For Hf2Se3S (P3m1), the biaxial strain in the (0001) plane is varied until the maximum zone-centre phonon frequency without LO shift comes within 1 cm⁻¹ of 314 cm⁻¹. All runs use MACE-MPA-0+D3(BJ) in MACE 0.3.16. Only -1.5, -1, -0.5 and 0 % can be used as settings.

Starting at 0 % gives a value of 303 cm⁻¹. An extreme setting was tried first. The value it gave was too low. Only one direction is left open. With -0.5 %, the value is 307 cm⁻¹. A linear estimate from the last two runs puts the target near -1.38 %. The run is made at -1.5 %, the closest available setting. The result is 315 cm⁻¹. This is within the tolerance of the target. The search ends.